So for AlN (wurtzite), we're looking for the pressure where the volume per atom comes out at 10.03 Å³, within 0.04 Å³. The runs are MEAM, done in LAMMPS. We can't pick any setting we like. We can run at 0, 5, 10 and 20 GPa, and only there.

First run: 0 GPa. Result: 10.44 Å³.

Our value is too high. Because pressure lowers the volume per atom, the next step is 10 GPa. It gives 10.05 Å³.

That is within the tolerance. We stop here.